# Searching crystals that contain gallium for a target band gap

The question is which of 11 crystals that contain gallium reaches a band gap of 0.753 eV, within 0.080 eV. I compute the candidates one by one with PW91 in GPAW 26.7.0. All structures come from an earlier relaxation with PBE.

Each candidate's mean atomic mass is known beforehand and appears below.

```
candidate   structure  mean atomic mass (u)
AlGaIn2N4        Ama2                  47.8
VGaO4            Cmmm                  30.8
AlGa2SbAs2         Cm                  73.0
AlGa4InSb6       P3m1                  95.9
Ga2BSbAs2          Cm                  70.3
Ga2Cu       CdI2 type                  67.7
Ga2SbP            R3m                  73.0
Ga2InP3          P3m1                  57.9
Al3Ga2InN6         Cm                  34.9
YGaN2          P4/mmm                  46.7
AlGaO3            R-3                  28.9
```

I chose candidates with this in mind: among crystals that contain gallium, earlier results show that the band gap is mostly smaller where the mean atomic mass is higher. My first calculation is for Ga2BSbAs2 and gives 0.000 eV. To bring the value up, I pick Ga2InP3, with a lower mean atomic mass (57.9 u), and get 0.770 eV. This is the crystal I was looking for.